The question for TiH2 (fluorite) is which pressure gives a lattice parameter a of 4.340 Å within 0.003 Å. Runs with PBEsol in the unnamed code settle it. Runs are possible only at 0, 2, 4 and 6 GPa, so the answer is limited to these settings.

The search begins at 0 GPa, which gives 4.376 Å. So far the result is too high. It is known that pressure usually shortens the lattice parameters. This points to 2 GPa as the next setting, which yields 4.357 Å. Drawing a straight line through the last two points gives about 3.8 GPa. The nearest setting we can use, 4 GPa, yields 4.340 Å. That meets the target of 4.340 Å within the tolerance. The search ends after three runs.